Matching a set effective electron mass: survey of crystals of three elements

We require a crystal, from 11 crystals of three elements, whose effective electron mass is 0.56 mₑ (tolerance 0.01 mₑ). Each candidate is calculated in turn with Elk at the WC level. All structures were first relaxed at the PBE level. Values of band gap from earlier calculations are available for all candidates and are given here.

| candidate | structure | band gap (eV) |
|---|---|---|
| NaLiS | half-Heusler | 2.94 |
| Al4As3P | P-43m | 1.27 |
| Li3SI | R3 | 3.42 |
| Sc2GaN3 | P-3m1 | 0.76 |
| Sc2AlN3 | P-3m1 | 0.36 |
| KCaF3 | cubic perovskite | 6.18 |
| Zn2TeSe | P3m1 | 0.32 |
| Sc2InN3 | P-3m1 | 0.99 |
| YAlO3 | cubic perovskite | 2.79 |
| KCdF3 | cubic perovskite | 2.97 |
| Al4AsP3 | P-43m | 1.19 |

In crystals of three elements, earlier calculations show the effective electron mass tending to be larger when the band gap is larger. Candidates are chosen with this in mind.

First candidate: Zn2TeSe, giving an effective electron mass of 0.06 mₑ.

The value falls short of the target. We therefore moved to KCaF3, whose band gap is larger at 6.18 eV, and obtained 0.57 mₑ.

That identifies the crystal sought. The search is complete after two runs.